This search asks which of 10 crystals that contain indium has a maximum zone-centre phonon frequency without LO shift of 296.3 cm⁻¹, within 20.0 cm⁻¹. We calculate the maximum zone-centre phonon frequency without LO shift with PET-OMat-S+D3(BJ) in UPET 0.3.1, one candidate at a time. From earlier calculations, the bulk modulus of every candidate is known:

| candidate | bulk modulus (GPa) |
|---|---|
| Al2Ga5InP8 (Cm) | 80.5 |
| Sc6AlInN8 (Pmmm) | 204.0 |
| ScInN2 (C2/m) | 183.5 |
| InAs (zinc blende) | 54.0 |
| YInN2 (R-3m) | 163.1 |
| Ga4InSbAs4 (R3m) | 58.8 |
| InSb (zinc blende) | 38.9 |
| In7Sb3As4 (R3m) | 47.0 |
| InBSbP (R3m) | 71.7 |
| Al3In3As2P4 (Cm) | 71.1 |

Among crystals that contain indium, a higher bulk modulus mostly goes with a higher maximum zone-centre phonon frequency without LO shift, according to earlier results. The search uses this to pick candidates.

The first candidate is YInN2, with a maximum zone-centre phonon frequency without LO shift of 572.0 cm⁻¹.

To bring the value down, the next candidate is Al2Ga5InP8, with a lower bulk modulus of 80.5 GPa. It gives 458.2 cm⁻¹.

The result exceeds the target. We pick InSb, with a lower bulk modulus of 38.9 GPa, and obtain 167.6 cm⁻¹.

From a straight line through the last two points, the target lies at a bulk modulus near 57.3 GPa. The nearest remaining crystal, Ga4InSbAs4 at 58.8 GPa, returns 260.9 cm⁻¹.

A straight line through the last two results puts the target at a bulk modulus of about 66.4 GPa. Among the remaining candidates, Al3In3As2P4 comes nearest (71.1 GPa), and it gives 435.3 cm⁻¹.

After five runs, the search stops with no crystal found. The results and the search rule place the bulk modulus of the wanted crystal between 58.8 GPa and 71.1 GPa. No untried candidate lies in this interval. The nearest value comes from Ga4InSbAs4, with 260.9 cm⁻¹.